**Selection of crystals that contain lithium by electronic permittivity**

Which of 14 crystals that contain lithium has an electronic permittivity of 3.230, within 0.100? The electronic permittivity is calculated for one candidate at a time with PBEsol in Quantum ESPRESSO. Structural relaxation preceded the calculations and was done with PBE. For each candidate, the band gap from earlier calculations is as follows.

```
candidate     structure  band gap (eV)
LiNbO3              R3m          2.777
LiNbO2         P6_3/mmc          1.618
LiF           rock salt          8.695
NaLiPtH4          I-4m2          2.093
LiCl           wurtzite          5.744
Li2ZrF6           P-31m          6.678
Li4SeS           P4/mmm          2.823
Na3LiF4           Pm-3m          6.289
LiI            wurtzite          4.215
Li2S       antifluorite          3.224
Li2PtH4          I4/mmm          1.800
NaLi3F4           Pm-3m          7.464
Li2HfF6           P-31m          7.644
Li2Se      antifluorite          2.836
```

Earlier results for crystals that contain lithium show that those with a larger band gap mostly have a lower electronic permittivity, which guides the choice of candidates. Calculation begins with Li2ZrF6, whose electronic permittivity is 2.344. Too low, so the search turns to a smaller band gap, choosing LiCl (5.744 eV), which gives 2.492. To raise the result, LiI, with a smaller band gap of 4.215 eV, is calculated next: 3.194. This crystal is therefore the one sought, and the search ends.